We want the in-plane stress of La2LuYO6 (Pm) to come to −2.5 GPa, give or take 0.4 GPa, by changing the biaxial strain in the (100) plane. Each run is a calculation with PET-OMat-S in UPET. Only the following settings are available for runs: -1.6, -0.8, +0.8 and +1.6 %.

A first calculation at +1.6 % yields 3.2 GPa.

Here more stretching needs more tensile stress. With the value so far too high, that places the next run at +0.8 %, and the result there is 1.7 GPa.

If the value changes linearly, the target lies at about −1.44 %. So we take −1.6 %, the nearest setting, and find −3.7 GPa.

Drawing a straight line through the last two results, we expect the target near −1.07 %. We run at −0.8 %, the closest setting available, and obtain −1.8 GPa.

No setting meets the target of −2.5 GPa. Its value lies between the results for the neighbouring settings −1.6 % and −0.8 %, but both miss the tolerance. The nearer one is −0.8 %, which gives −1.8 GPa. Interpolating linearly between them, the target would be reached at about −1.09 %.